The question is at which biaxial strain in the (0001) plane the in-plane stress of ZnCdSn2O6 (R3) reaches 2.65 GPa, within 0.30 GPa. Calculations with SevenNet-0 in SevenNet 0.13.0 provide the answer. Calculations are available only at -1, -0.5, +0.5 and +1 %, so the search is confined to these settings.

At +0.5 %, the initial run yields 1.38 GPa. Because more stretching needs more tensile stress, a result that is too low points to the side of the range where +1 % lies, and the run at that setting gave 2.74 GPa. This lies within the tolerance, and the search ended there.